Our goal is an electron affinity of 2.989 eV for MgSiN2 (Pna2_1), within 0.020 eV, and the setting we can change is the thickness of a film with (010) faces. We find it by running LDA calculations in CP2K 2026.2. The crystal structures used here were relaxed beforehand with a different method, PBEsol. The settings available to us are limited to 6.5, 9.7, 12.9 and 16.2 Å, so the search has to stay within these values.

We begin at 12.9 Å. This first run gives 2.889 eV. We are too low so far. A single run does not show which way to go, so a second run at 9.7 Å is needed. It gives 2.977 eV. This is within the tolerance, so we stop. In total the search needed two runs.